Among 10 crystals that contain lanthanum, I looked for one with an effective hole mass of 0.45 mₑ, give or take 0.05 mₑ. Each candidate was calculated separately with r2SCAN in VASP 6.6.1. The table below lists the band gap of each candidate, as known from earlier calculations.

```
candidate   structure  band gap (eV)
LaLuAl2O6       Fm-3m            3.8
La2ScTaO7        Cmmm            3.1
La2MgTiO6      P4/mmm            2.3
LaScZnO4         I4mm            0.8
LaAl2BiO6    P4_2/mcm            3.4
LaYIn2O6         P3m1            2.0
La2MgSiO6         R-3            4.5
LaAgSe2    P2_12_12_1            2.0
LaTlTe2          R-3m            1.4
LaCdPO           R-3m            1.6
```

Earlier results for crystals that contain lanthanum show that a larger band gap mostly goes with a larger effective hole mass, so that's a useful guide for picking the next candidate. Starting with LaAgSe2, the calculated effective hole mass is 0.73 mₑ. Since the result is above the target, I picked a crystal with a smaller band gap, LaCdPO with 1.6 eV, and got 0.47 mₑ. This one meets the target of 0.45 mₑ, so the search ends here after two runs.